Finding the biaxial strain in the (100) plane that gives Si2Ge2Sn (Cm) the wanted mean nearest-neighbour distance

For Si2Ge2Sn (Cm), the mean nearest-neighbour distance is to be brought to 2.418 Å, within 0.002 Å, by varying the biaxial strain in the (100) plane. Calculations with PBEsol in GPAW supply the values. No setting other than -3, -2, -1 and 0 % is available for a run.

The search begins at 0 %, which gives 2.434 Å.
It is established that stretching a crystal usually moves its atoms apart. With the value so far too high, the search continues at -2 %. The result is 2.411 Å.
A straight line through the last two runs reaches the target at about -1.4 %. The nearest available setting is -1 %, which gives 2.422 Å.
The target of 2.418 Å falls between the results of the neighbouring settings -2 % and -1 %. Both results lie outside the tolerance, so no setting is found. Of the two, -1 % comes closest, with 2.422 Å. Interpolating linearly gives about -1.4 %.